Candidates from a set of 13 crystals that contain oxygen are calculated in turn, with GLLB-SC in GPAW, until one has a band gap within 0.300 eV of 6.243 eV. The structures used here are those obtained by relaxation with PBE.

The table gives the known mean atomic mass for every candidate.

| candidate | mean atomic mass (u) |
|---|---|
| GeSn3O8 (Cmmm) | 46.4 |
| BaSrZr2O6 (P4/mmm) | 50.3 |
| AlInO3 (Cc) | 38.0 |
| HfMoO5 (Pm) | 50.6 |
| Sr2MgB2O6 (C2/m) | 28.8 |
| CaBi2O4 (spinel) | 74.6 |
| LiIO3 (P6_3) | 36.4 |
| ZrO2 (I4_1/amd) | 41.1 |
| KBe2BO3F2 (R32) | 17.1 |
| Ba3ZrTi2O9 (Cmmm) | 49.5 |
| SrTi2PbO6 (P4/mmm) | 48.7 |
| CdSn2O5 (Cmcm) | 53.7 |
| AlGaO3 (R3) | 28.9 |

In earlier results for crystals that contain oxygen, the mean atomic mass and the band gap mostly move in opposite directions: a higher mean atomic mass comes with a smaller band gap. The search uses this.

Starting with SrTi2PbO6, the result is 3.688 eV.

The value lies below the target. Next comes LiIO3, which has a lower mean atomic mass, namely 36.4 u, and gives 5.850 eV.

Since the value is too low, the search moves to a lower mean atomic mass. AlGaO3, with 28.9 u, gives 6.225 eV.

The target is reached with AlGaO3, at 6.225 eV, after three runs.